At what strain along [001] under uniaxial stress does the mean nearest-neighbour distance of InSb (zinc blende) reach 2.8770 Å, within 0.0006 Å? Calculations with PET-OMat-S in UPET 0.3.1 answer this question. Calculations can be run only at the settings -2, -1, 0, +1 and +2 %.

We begin at +1 %. The result is 2.8750 Å. The current value is too low. Since stretching a crystal usually moves its atoms apart, the setting should move accordingly. The next run uses +2 %. Its value is 2.8782 Å. The settings +1 % and +2 % are neighbours in the list of those available. The target of 2.8770 Å lies between their results. Neither result falls within the tolerance. The closer of the two is +2 %, with 2.8782 Å. A straight line between the two results reaches the target at about +1.6 %.